# Screening crystals that contain carbon for a target minimum direct gap

The question was which of 9 crystals that contain carbon had a minimum direct gap of 2.538 eV, within 0.200 eV. The minimum direct gap was calculated for one candidate at a time with PBE in VASP 6.6.1. Before the search, the mean nearest-neighbour distance of every candidate was available from earlier work, and these values were tabulated as follows.

| candidate | mean nearest-neighbour distance (Å) |
|---|---|
| Si3C2O10 (C2) | 1.49 |
| Ag4SiCO6 (C2) | 1.68 |
| GeSnC6 (P-42m) | 1.77 |
| SiCO4 (R-3m) | 1.43 |
| LiAgCO3 (Pm) | 1.54 |
| SiCO4 (P-6m2) | 1.43 |
| Si2GeCO8 (P3) | 1.53 |
| HfTi2Si3C6 (P31m) | 1.94 |
| SnC7 (R3) | 1.63 |

In selecting candidates, I relied on the trend found earlier for crystals that contain carbon: those with a larger mean nearest-neighbour distance mostly showed a smaller minimum direct gap.

First, Ag4SiCO6 was calculated, with a result of 0.888 eV.

To bring the value up, the search moved to a smaller mean nearest-neighbour distance: LiAgCO3, with 1.54 Å, gave 2.535 eV.

With this result the crystal being looked for had been found, after two runs.